The aim is to find the pressure at which the lattice parameter a of Sb4Te3S3 (Immm) reaches 3.57 Å, within 0.02 Å. This is determined by a series of LDA calculations in VASP 6.6.1. Calculations are available only at the following settings: 0, 2, 4 and 8 GPa.

The search begins at 0 GPa, where the result is 3.80 Å.

So far the value is too high. It is known that pressure usually shortens the lattice parameters. The search therefore moves to 4 GPa, and the result is 3.64 Å.

The direction of the last step was correct, but its size was insufficient. At 8 GPa, further along, the result is 3.53 Å.

The adjacent settings 4 GPa and 8 GPa enclose the target of 3.57 Å between their results, and no further setting lies between them. Neither result is within the tolerance. The closest result is that of 8 GPa, 3.53 Å, and a straight line between the two reaches the target near 6.5 GPa.